The target is a formation energy of -0.19 eV/atom, within 0.01 eV/atom, among 8 crystals of space group P-4m2. Each candidate is calculated separately with PBEsol+D3 in SIESTA.

For each candidate, the volume per atom is known from earlier calculations:

```
candidate    volume per atom (Å³)
In4SbAsP2                   28.10
AlGa3Sb4                    28.74
GaIn3Bi2As2                 31.29
In2SbP                      29.59
Ga3AlAs4                    22.83
AlGa3P4                     20.23
GaIn3Sb2As2                 29.86
In2AsP                      26.63
```

In earlier results for crystals of space group P-4m2, volume per atom and formation energy mostly rise together, a larger volume per atom coming with a higher formation energy. The next candidate is chosen accordingly.

1. The first candidate is GaIn3Bi2As2, with a formation energy of -0.05 eV/atom.
2. This is above the target. A candidate with a smaller volume per atom should help, and In4SbAsP2 has one, at 28.10 Å³. Its result is -0.13 eV/atom.
3. A linear estimate from the last two results points to a volume per atom of about 25.71 Å³. The nearest remaining candidate is In2AsP, at 26.63 Å³, which gives -0.19 eV/atom.

This is the crystal that was looked for, and the search ends.